Here we search for the biaxial strain in the (001) plane that brings the volume per atom of Cd2Hg3Te3Se2 (Imm2) to 31.5 Å³, to within 0.1 Å³. Each trial is a calculation with PBEsol in VASP. Only -3, -1.5, 0, +1.5 and +3 % are available as settings for the runs, and any answer must be chosen from among them.

At 0 %, the starting point of the search, the result is 32.1 Å³. Since the result so far is too high and since stretching a crystal usually gives it more volume, the sensible next step is −3 %. Running it gives 31.5 Å³. The result lies within the tolerance, which means the search is finished. Reaching 31.5 Å³ took two runs.